**Tuning the uniaxial stress of FeCoNi2 (P4mm) by strain along [001] under uniaxial stress**

This section searches for the strain along [001] under uniaxial stress that brings the uniaxial stress of FeCoNi2 (P4mm) to 2.3 GPa, within 0.3 GPa. All runs use MACE-MPA-0 in MACE 0.3.16. We can only run the calculations at -2, -1, +1 and +2 %.

The search starts at +2 %, where the result is 3.4 GPa. The current value is too high, and more stretching needs more tensile stress. The next setting is therefore -1 %. It returns -1.5 GPa. From a linear estimate based on the last two runs, we expect the target near +1.3 %. We run at +1 %, the closest available setting, and obtain 1.7 GPa. Settings +1 % and +2 % sit next to each other, and their results enclose 2.3 GPa. Neither one is close enough, so the search ends without a match. The nearest result comes from +1 % (1.7 GPa). Interpolating linearly between them gives about +1.4 %.

Here are all the runs described above, listed from first to last:

```
strain (%)  uniaxial stress (GPa)
2                             3.4
-1                           -1.5
1                             1.7
```